The question is which share of Si replaced by Sn brings the density of Si3Ge3N8 (C2) to 5.7 g/cm³, within 0.1 g/cm³. It is answered with PBE in VASP. The data set covers 0, 33.3, 66.7 and 100 % and no other settings.

We start at 33.3 %. This gives 5.2 g/cm³. The result is below the target. A second run at 100 % shows the direction. It gives 6.1 g/cm³.

A linear estimate from the last two runs gives about 70 %. We run at the nearest setting, 66.7 %, and get 5.7 g/cm³. The target is met within the tolerance. The search ends after three runs.